# Finding the biaxial strain in the (110) plane that gives In2CdO4 (spinel) the wanted density

Using PBE in Quantum ESPRESSO 7.5, we look for the biaxial strain in the (110) plane at which the density of In2CdO4 (spinel) equals 6.53 g/cm³ to within 0.01 g/cm³. Keep in mind that calculations are available only at 0, +0.75, +1.5 and +2.25 %, so the answer has to be one of these settings.

A first run at 0 % gives 6.70 g/cm³. So far the result is too high. Recall that stretching a crystal usually lowers its density. Following that, we try +0.75 % next and obtain 6.64 g/cm³. Drawing a straight line through the last two results, we expect the target at about +2.12 %. The nearest setting we can use is +2.25 %, and it gives 6.53 g/cm³. The target is met within the tolerance, and the search is complete.